I wanted to find the pressure at which Zn3Al2Ge3N8 (Cmm2) has a lattice parameter b of 6.3292 Å (tolerance 0.0040 Å), so I ran SevenNet with SevenNet-0 at several settings. I can't choose the setting freely. The runs can be done at 0, 2.5, 5 and 7.5 GPa and at no other values.

I started at 5 GPa and got 6.3545 Å.

The last result was too high, and since pressure usually shortens the lattice parameters, 7.5 GPa was the sensible next setting. That run gave 6.3296 Å. This is close enough to 6.3292 Å, and the search ended with that run.